For Hf2SiSnO8 (I-4m2), the question is at which biaxial strain in the (100) plane the volume per atom reaches 11.81 Å³, within 0.03 Å³. Calculations with PBE in CP2K 2026.2 answer it one run at a time. Only the following settings can be computed: -2, -1, 0, +1 and +2 %.

The search opens at 0 %, with a result of 12.11 Å³.

It is known that stretching a crystal usually gives it more volume. Because the result obtained so far is too high, the next run uses -1 %, and it yields 11.96 Å³.

The last two points, joined by a straight line, suggest about -2.0 %. So the next run is at -2 %, the nearest setting, with a result of 11.79 Å³.

This result is within the tolerance, which brings the search to an end.